The task is to find the share of Sb replaced by As at which GaSb (zinc blende) has a lattice parameter a of 5.7268 Å, to within 0.0200 Å. The calculations use LDA in CP2K. The choice of settings is limited to 0, 25, 50, 75 and 100 %.

Starting at 100 % gives 5.6220 Å.

The first result, taken at an end of the range, was too low. This leaves only one direction open. Running with 50 % gives 5.8452 Å.

Fitting a straight line to the last two results puts the target near 77 %. The run at 75 %, the nearest setting, gives 5.7353 Å.

This meets the target of 5.7268 Å within the tolerance, and the search stops.